Which pressure puts the density of ZnS (P6_3mc) at 4.534 g/cm³, allowing 0.020 g/cm³ either way? Runs with SevenNet-0+D3(BJ) in SevenNet 0.13.0 provide the answer. The calculations could be run only at 0, 2, 4, 6 and 8 GPa.

We start at 2 GPa. The result is 4.250 g/cm³. A known effect guides the next step: pressure raises the density. The value so far is too low. So the search moves to 4 GPa. That run gives 4.348 g/cm³. Following a straight line through the last two points leads to about 7.8 GPa. The nearest setting on offer is 8 GPa, and it yields 4.525 g/cm³. This result is close enough to the target of 4.534 g/cm³. The search is over after three runs.